The volume per atom of 11 crystals that contain gallium is calculated one candidate after another with PET-OMat-S+D3(BJ) in UPET 0.3.1, until one is within 0.700 Å³ of 31.002 Å³. For all candidates the mean atomic mass is known in advance. The values are:

| candidate | structure | mean atomic mass (u) |
|---|---|---|
| Ga2InSb3 | P3m1 | 103 |
| Al3GaCd2Se8 | C2 | 72 |
| AlGa3Bi2Sb2 | C2 | 112 |
| Sc3Al2GaN6 | Amm2 | 29 |
| Ga2AsP | Pmn2_1 | 61 |
| Ga4InAs4P | I-4 | 72 |
| Sr2VGaO6 | Fm-3m | 39 |
| YGaN2 | P-4m2 | 47 |
| AlGaIn2As4 | Fmm2 | 78 |
| GaInBP3 | P3m1 | 48 |
| AlGaIn3AsP4 | Cm | 64 |

For crystals that contain gallium, earlier results indicate that the volume per atom is mostly larger when the mean atomic mass is higher. This rule guided the next choice. For the first candidate, Sc3Al2GaN6, the result is 11.798 Å³. Too low a value calls for a higher mean atomic mass. The next candidate, Ga2InSb3 with 103 u, gives 30.864 Å³. This is the crystal being searched for, and the search ends after two runs.